Here I looked for the strain along [0001] under uniaxial stress that gives GaAlN2 (P3m1) a uniaxial stress of -2.7 GPa, allowing a deviation of 0.5 GPa. All runs used PBE in VASP. One thing to be aware of is that the setting cannot be varied freely. Runs are possible at -1.5, -0.75, +0.75 and +1.5 % and at no other values.

I started at +0.75 %, which gives 2.5 GPa. The current result is too high, and more stretching needs more tensile stress. Putting those two together, the next setting to try was -0.75 %. It gave -2.5 GPa. That is within the tolerance, so the search stops here.